Search for a target maximum zone-centre phonon frequency without LO shift among crystals of space group Cmmm

The search seeks, among 12 crystals of space group Cmmm, one with a maximum zone-centre phonon frequency without LO shift of 165.7 cm⁻¹ to within 20.0 cm⁻¹, calculating each candidate in turn with PET-OMAD-S in UPET 0.3.1. From earlier calculations, the candidates have the following volumes per atom.

| candidate | volume per atom (Å³) |
|---|---|
| TiAl2 | 15.553 |
| CrW2O9 | 14.251 |
| MgZnO2 | 12.387 |
| Al3Ni5 | 11.318 |
| Ta4Si3Ge | 15.670 |
| W2Se3O3 | 20.229 |
| NbAl | 16.428 |
| NbIrW2O8 | 11.155 |
| NbWSe4 | 21.666 |
| TaNbMo2 | 16.335 |
| Ta2O5 | 13.776 |
| Sn4TeSeS2 | 26.293 |

The choice is guided by earlier results for crystals of space group Cmmm, in which the maximum zone-centre phonon frequency without LO shift is mostly lower where the volume per atom is larger. The first candidate, Ta2O5, gives a maximum zone-centre phonon frequency without LO shift of 827.6 cm⁻¹. To lower the result, Sn4TeSeS2, with a larger volume per atom of 26.293 Å³, is calculated next: 173.5 cm⁻¹. This meets the target of 165.7 cm⁻¹ within the tolerance, so the crystal is the one looked for.